The aim here is to find the pressure at which the band gap of Al2Ga2GeO8 (C2/m) equals 2.97 eV to within 0.01 eV. The calculations use PBEsol as implemented in VASP. Calculations are available only at 0, 1.5, 3 and 6 GPa.

At 3 GPa, the starting point, the value is 3.12 eV. A value above the target after one run leaves the direction open, so the next run is placed at 6 GPa. The result is 3.27 eV. From a linear estimate through the last two points, the target lies at about 0.0 GPa. The next run therefore uses 0 GPa and gives 2.97 eV. With this result inside the tolerance, the search is complete.